### Band gap among crystals that contain gallium

Among 14 crystals that contain gallium, one is sought whose band gap equals 0.751 eV, to within 0.100 eV. Candidates are calculated one after another with HSE06+D3(BJ), using VASP 6.6.1. Prior to these calculations, the structures were relaxed with PBE. The candidates and their known values of the mean atomic mass are presented in the following table.

| candidate | structure | mean atomic mass (u) |
|---|---|---|
| Al3Ga3BiAs5 | P3m1 | 72.81 |
| GaAs | wurtzite | 72.32 |
| Al2GaAsP2 | P3m1 | 43.43 |
| GaIn2As2P | I-4m2 | 80.03 |
| GaBi | zinc blende | 139.35 |
| Ga5As2P3 | R3m | 59.14 |
| BaGaGeH | P3m1 | 70.17 |
| Ga4AsP3 | P3m1 | 55.84 |
| AlGa2InO6 | R3 | 37.72 |
| GaP | WC type | 50.35 |
| GaN | NiAs type | 41.87 |
| ZnGa2Te4 | I-4 | 102.18 |
| GaSb | I-4m2 | 95.74 |
| GaP | zinc blende | 50.35 |

In crystals that contain gallium, a higher mean atomic mass has usually been associated with a smaller band gap. This observation, limited to crystals that contain gallium, guides the order in which candidates are examined.

1. Starting with Ga4AsP3, the calculated band gap amounts to 1.718 eV.
2. Since the value exceeds the target, the search turns to a crystal with a higher mean atomic mass, namely GaIn2As2P (80.03 u). The result is 0.663 eV.

This crystal thus satisfies the condition of the search, which ends here.